Candidates come from a set of 15 crystals of three elements, and PET-OMat-S calculations in UPET 0.3.1 give the density of each in turn until one reaches 8.90 g/cm³, within 0.40 g/cm³. The mean atomic mass of each candidate is already known and appears in the table below.

| candidate | structure | mean atomic mass (u) |
|---|---|---|
| Nb4VN5 | I4/mmm | 49.3 |
| Hf2GaSi | Pmn2_1 | 113.7 |
| MgCu4Sn | F-43m | 66.2 |
| Hg2AsF | P-6m2 | 123.8 |
| Mn2TeSe | P-6m2 | 79.1 |
| CoNiPt | P2/m | 104.2 |
| Hf2AlN | P6_3/mmc | 99.5 |
| ZrNbAg2 | Amm2 | 100.0 |
| TiNb7N8 | P2/m | 50.6 |
| GaInSe2 | I4/mcm | 85.6 |
| Li2AgSn2 | I4_1/amd | 71.8 |
| KFeTe2 | C2/c | 87.5 |
| Mg3TeC | Pm-3m | 42.5 |
| Al2Cd3Pd3 | Pmm2 | 88.8 |
| NiCuIr | Fmm2 | 104.8 |

The choice follows a trend in earlier results for crystals of three elements: where the mean atomic mass is higher, the density is mostly higher as well.

First, we calculate CoNiPt and obtain 13.72 g/cm³. The result lies above the target. We move to a lower mean atomic mass and take MgCu4Sn (66.2 u), which yields 7.48 g/cm³. From a straight line through the two latest points, the target lies at a mean atomic mass of about 74.8 u. Among the rest, Li2AgSn2 with 71.8 u is closest. It returns 5.52 g/cm³. The result for Li2AgSn2 increases the distance to the target, against expectation from its mean atomic mass. The search proceeds with other candidates. Since the value is too low, the next choice is Hf2AlN, with a higher mean atomic mass of 99.5 u. The calculation returns 10.43 g/cm³. The last two results suggest, by a linear estimate, a mean atomic mass of about 90.9 u, so the next candidate is Al2Cd3Pd3 (88.8 u). Its result is 8.54 g/cm³. This crystal is the one the search looks for, so the search ends here.